Which of 8 crystals of four elements has a density of states near the Fermi level of 0.32 states/eV per atom, within 0.03 states/eV per atom? The density of states near the Fermi level is calculated for one candidate at a time, with PW91+SOC in GPAW 26.7.0. Structure relaxation was done earlier, with PBEsol. The table below gives the known mean atomic mass of every candidate.

```
candidate          mean atomic mass (u)
ZrTaZnIr (P4mm)                  132.44
BaNa2NCl (P4/mmm)                 46.55
Na2Mg2SeC (Pmm2)                  30.93
ZrTaZnPd (P4mm)                  110.99
Si3Ge3SnC (Amm2)                  54.11
BaNa2IN (P4/mmm)                  64.84
BaNa2BrN (P4/mmm)                 55.44
ZrTaZnPt (P4mm)                  133.16
```

Earlier results for crystals of four elements suggest a rule. A higher mean atomic mass mostly comes with a higher density of states near the Fermi level. Candidates were chosen with this in mind.

The search starts with ZrTaZnPt. The result is 0.91 states/eV per atom. The result is above the target. So the next candidate has a lower mean atomic mass: BaNa2IN, at 64.84 u. It gives 0.31 states/eV per atom. This crystal is therefore the one sought.